The biaxial strain in the (110) plane at which the volume per atom of CaO (rock salt) reaches 13.336 Å³, within 0.030 Å³, was determined from r2SCAN calculations performed with the unnamed code. The available settings are restricted to -3.6, -2.4, -1.2 and 0 %.

A value of 13.545 Å³ resulted from the initial run at −1.2 %. The value obtained so far was too high. Since stretching a crystal usually gives it more volume, the search moved to −2.4 %, which gave 13.317 Å³. This meets the target: at −2.4 %, a value of 13.317 Å³ is obtained, close to 13.336 Å³, after two runs.